Using MACE with MACE-MPA-0, the volume per atom is calculated for candidates from 17 crystals of space group R-3m that contain oxygen, one at a time, until one reaches 23.915 Å³ within 0.400 Å³.

The search is guided by the mean atomic mass, which is already known for all candidates:

| candidate | mean atomic mass (u) |
|---|---|
| CrAuO2 | 70 |
| Mg4CdO5 | 29 |
| PrCuO2 | 59 |
| Li2NbFe3O8 | 29 |
| Zr2Hf2TiO10 | 50 |
| Mg4ZnO5 | 24 |
| LiAg3O2 | 60 |
| Mg4HgO5 | 38 |
| Eu2TeO | 112 |
| Ca8ZnSnO10 | 33 |
| CdNiO2 | 51 |
| Zn2GaIn3O8 | 48 |
| Cs2Al2SO3 | 50 |
| MnCu6O8 | 38 |
| Zn2Cd3O5 | 55 |
| RbLi6BiO6 | 31 |
| BaPd4O8 | 53 |

Previous results show a tendency, within crystals of space group R-3m that contain oxygen, for a higher mean atomic mass to go with a larger volume per atom. This informs the order in which candidates are examined.

The first candidate is Zn2Cd3O5, whose volume per atom comes out at 12.162 Å³.

The value falls short of the target, so the next candidate should have a higher mean atomic mass. Eu2TeO, at 112 u, gives 23.997 Å³.

The result is within tolerance of the target, which identifies this as the crystal sought.